Here we search for the pressure that gives HfWO5 (Pmma) a lattice parameter c of 6.129 Å, within 0.005 Å, using PBEsol in GPAW 26.7.0. The choice is limited to 0, 2.5, 5 and 10 GPa, the only settings at which runs can be made.

A first run at 0 GPa gives 6.226 Å. Because pressure usually shortens the lattice parameters, a value that is too high points to 2.5 GPa. That run gives 6.199 Å.

Draw a straight line through the last two results: it hits the target near 9.0 GPa. The nearest setting we can use is 10 GPa, and it gives 6.128 Å. The result is within the tolerance, so no more runs are needed. The search took three runs.